The biaxial strain in the (0001) plane at which Y (hcp) reaches a given maximum zone-centre phonon frequency without LO shift

To find the biaxial strain in the (0001) plane at which Y (hcp) has a maximum zone-centre phonon frequency without LO shift of 145 cm⁻¹ (within 1 cm⁻¹), calculations were run with PET-OMat-S using UPET. The settings covered by the runs are 0, +0.5, +1 and +1.5 %. No other settings can be checked with this data.

A first run is made at 0 %. It gives 141 cm⁻¹.

The first run used a setting at one end of the available range, and its value came out too low. Only settings on one side of it remain, so the next run uses +0.5 %. It gives 144 cm⁻¹. That meets the target: at +0.5 %, the result is 144 cm⁻¹. The search took two runs.